## Search over biaxial strain in the (10-10) plane for a prescribed density of La2Se2S (P-6m2)

The aim here is to find the biaxial strain in the (10-10) plane for which La2Se2S (P-6m2) has a density of 4.476 g/cm³, to within 0.010 g/cm³. Calculations were carried out with GPAW at the PBE level. Runs are available at -2.4, -1.2, 0, +1.2 and +2.4 % and at no other settings.

The initial setting of 0 % results in 4.422 g/cm³.

Given that stretching a crystal usually lowers its density, and that the value found so far is too low, the search continues at -1.2 %. The result there is 4.475 g/cm³.

This lies within the tolerance, and the search ends here.